Runs with GLLB-SC in GPAW search for the biaxial strain in the (10-10) plane that brings the effective hole mass of ZnGeO3 (R3c) to 2.93 mₑ, within 0.05 mₑ. Geometries were taken from PBE relaxations done before these calculations. At -2, -1, 0, +1 and +2 % a run is possible, and at no other setting.

Run one: 0 %, giving 3.16 mₑ. That is too high. One run cannot show which way to go, so a second one follows at −1 %. It gives 3.24 mₑ. A straight line through the last two runs reaches the target near +2.9 %. The nearest available setting is +2 %, which gives 2.60 mₑ. The target lies between the results at 0 % and +2 %. So +1 %, between them, comes next. It gives 2.95 mₑ. Here the search ends, since the result is within the tolerance.